The question is which of 8 films that contain selenium has an electron affinity of 2.2 eV, within 0.1 eV. We calculate the electron affinity one candidate at a time, with PBE in ABINIT. The table below gives the band gap of the candidates, as found in earlier calculations.

```
candidate         crystal structure                     film  band gap (eV)
Zn3Se2S(11-20)                 P3m1                    8.0 Å            2.0
Sc2GeTe3Se(010)                Imm2                    8.8 Å            0.5
Hg2SeS(10-10)                P6_3mc                    7.5 Å            0.4
Lu2SeO2(0001)                     –  12 Å, Se at the surface            1.0
Pb5Te2Se3(100)                 C2/m                   12.9 Å            0.7
ZnCdHgSe3(11-20)               P3m1                    4.3 Å            1.7
SiSe2(110)                    I-42d                   10.6 Å            1.9
Li4SeS(11-20)                  R-3m                   10.4 Å            3.1
```

In earlier results for films that contain selenium, the band gap and the electron affinity mostly move in opposite directions: a larger band gap tends to come with a smaller electron affinity. This informs which candidate we take.

We start with Sc2GeTe3Se(010), which gives 4.1 eV. Too high. The next candidate, Zn3Se2S(11-20), has a larger band gap of 2.0 eV and gives 3.8 eV. We are above the target, so we move to a larger band gap and take Li4SeS(11-20) (3.1 eV). The result is 2.2 eV. This crystal satisfies the requirement, and we can stop after three runs.